## Finding the strain along [001] under uniaxial stress that gives P3N5 (Imm2) the wanted density

Target for P3N5 (Imm2): a density of 3.632 g/cm³, within 0.006 g/cm³. I change the strain along [001] under uniaxial stress and calculate each setting with PBEsol in VASP. The settings open to me are -3.6, -2.4, -1.2 and 0 %, and nothing else.

At -2.4 % the result is 3.705 g/cm³.

So far the result is too high. I know that stretching a crystal usually lowers its density, so the next setting to try was 0 %. It gave 3.630 g/cm³.

This is within tolerance, so the search ends after two runs.

For exactly 3.632 g/cm³, interpolation between runs gives a setting of about -0.06 %.